## Choosing among crystals of space group P-3m1 by their volumes per atom

Which of 11 crystals of space group P-3m1 has a volume per atom of 21.497 Å³, within 0.400 Å³? The volume per atom is calculated with AM05 in SIESTA 5.4.2, one candidate at a time.

For all candidates, the mean atomic mass is known in advance:

| candidate | mean atomic mass (u) |
|---|---|
| SrAl2Si2 | 39.55 |
| In3Ag | 113.08 |
| SiGe | 50.36 |
| Mg3Te2Se | 67.85 |
| Mg2ZnS3 | 35.03 |
| Mg2ZnTe3 | 82.80 |
| GeSn2Se3 | 91.16 |
| Li2AlRhO4 | 25.97 |
| LiLaCu2P2 | 55.81 |
| BaSr2Zr3O9 | 48.68 |
| Al3Ag | 47.20 |

The choice is guided by earlier results for crystals of space group P-3m1, in which a higher mean atomic mass mostly comes with a larger volume per atom.

Our first choice is Mg3Te2Se, and its volume per atom is 24.432 Å³. The value exceeds the target, which points to a crystal with a lower mean atomic mass. SiGe has 50.36 u, and its calculation gives 21.598 Å³. No further crystals need to be checked, since this one is within the tolerance of the target.